We search 12 crystals of three elements for one with a maximum zone-centre phonon frequency without LO shift of 623.95 cm⁻¹, allowing 20.00 cm⁻¹ either way. Each candidate is calculated on its own, with MACE-MPA-0 in MACE 0.3.16. Before we start, the table shows the known mean atomic mass of every candidate.

| candidate | mean atomic mass (u) |
|---|---|
| AlAg6Pb (Pmm2) | 110 |
| TiWSi2 (P-6m2) | 72 |
| CuAgO4 (Imma) | 39 |
| HfMnSi (P6_3/mmc) | 87 |
| Li4HgP2 (R-3m) | 41 |
| MgHfO3 (I4/mcm) | 50 |
| LiSiPb (P6_3/mmc) | 81 |
| HgPt2Te3 (P-3m1) | 162 |
| Ir2Pb2O5 (P4/mmm) | 98 |
| NiRuSi4 (C2/m) | 45 |
| Ta4Al11Rh (C222) | 70 |
| TaW5Mo2 (Pm) | 162 |

Earlier results tell us something useful about crystals of three elements: when the mean atomic mass is higher, the maximum zone-centre phonon frequency without LO shift is mostly lower. This guides which candidate we pick.

First we calculate MgHfO3 and get a maximum zone-centre phonon frequency without LO shift of 911.62 cm⁻¹. That is too high, so next we try a crystal with a higher mean atomic mass: Ir2Pb2O5, whose mean atomic mass is 98 u. It gives 688.24 cm⁻¹. A linear estimate based on the last two results points to a mean atomic mass of about 112 u. We pick AlAg6Pb, whose mean atomic mass of 110 u is nearest among the remaining crystals, and get 184.49 cm⁻¹. Here the search comes to an end without a hit. To see why, look at the range: based on what we have computed and the rule behind the search, the mean atomic mass should sit between 98 u and 110 u. Every candidate still left lies outside it. Of the crystals we did compute, Ir2Pb2O5 came closest, with 688.24 cm⁻¹.